### Search among point defects in crystals that contain aluminium for a set maximum gap near the Fermi level

Among 12 point defects in crystals that contain aluminium, one with a maximum gap near the Fermi level of 4.41 eV (tolerance 0.20 eV) is sought. The maximum gap near the Fermi level is calculated candidate by candidate using r2SCAN in VASP. Previously calculated values of the distance to the site's neighbours are as follows for each candidate.

| candidate | crystal structure | defect | mean distance to neighbours (Å) |
|---|---|---|---|
| AlGa4As5 | I-4 | Be-doped, cell of 40 atoms | 2.2855 |
| AlAgS2 | I-42d | O-doped, cell of 32 atoms | 2.4614 |
| K2Al2Sb2O7 | P-3m1 | Pb-doped, cell of 26 atoms | 2.0928 |
| Al2GaInO6 | R3 | Sn-doped, cell of 40 atoms | 2.0833 |
| Al3Ga2InN6 | Cm | O-doped, cell of 36 atoms | 2.0531 |
| Al2CO | P-6m2 | P-doped, cell of 32 atoms | 2.3248 |
| YAlO3 | R-3c | 16.7% N | 1.9260 |
| Al2O3 | R-3c | Cu-doped, cell of 40 atoms | 1.9777 |
| Cr4AlCuSe8 | F-43m | 12.5% I | 2.7434 |
| Al3As2P | P3m1 | Fe-doped, cell of 24 atoms | 2.4084 |
| Al5GaN6 | R3 | 4.17% C | 1.9718 |
| LaAlO3 | Cmcm | Zn-doped, cell of 30 atoms | 1.9054 |

Candidates are picked using a trend seen in earlier results for point defects in crystals that contain aluminium, where a larger distance to the site's neighbours mostly goes with a smaller maximum gap near the Fermi level.

1. Al5GaN6 with 4.17% C is tried first and gives 3.15 eV.
2. Since this lies below the target, the next candidate is Zn-doped LaAlO3, with a smaller distance to the site's neighbours of 1.9054 Å. It gives 4.29 eV.

The search ends with Zn-doped LaAlO3, whose value of 4.29 eV meets the target of 4.41 eV. In total, two runs were made.